Finding the strain along [0001] under uniaxial stress that gives MgGeN2 (P3m1) its target volume per atom

We want the strain along [0001] under uniaxial stress at which the volume per atom of MgGeN2 (P3m1) comes to 12.09 Å³, give or take 0.02 Å³. Calculations with PBEsol in VASP 6.6.1 should tell us. Keep in mind that the calculations can only be done at -1.5, 0, +1.5 and +3 %.

Our first run is at 0 %. It comes out at 11.97 Å³.

So far the result is too low. We know that stretching a crystal usually gives it more volume, so that points to +3 % as the next setting. It gives 12.21 Å³.

The straight line through the two most recent runs hits the target around +1.5 %. At +1.5 %, the nearest available setting, we get 12.09 Å³.

That is inside the tolerance, so the search stops here after three runs.

The table below lists every run from this memo in the order it was carried out.

| strain (%) | volume per atom (Å³) |
|---|---|
| 0 | 11.97 |
| 3 | 12.21 |
| 1.5 | 12.09 |